Looking for the pressure that gives ZrHfMo4 (F-43m) the wanted density

Looking for the pressure that puts the density of ZrHfMo4 (F-43m) at 10.133 g/cm³ to within 0.030 g/cm³, using PBE calculations in SIESTA 5.4.2. The available settings are limited to 0, 5, 10 and 15 GPa, and the answer must be sought among these.

We started at 0 GPa and got 9.876 g/cm³. The value so far is too low. Since pressure raises the density, the next run uses 10 GPa, which gives 10.344 g/cm³. A straight line through the last two runs hits the target at about 5.5 GPa. The nearest available setting is 5 GPa, which gives 10.118 g/cm³. This falls within the tolerance of the target, and the search ends after three runs.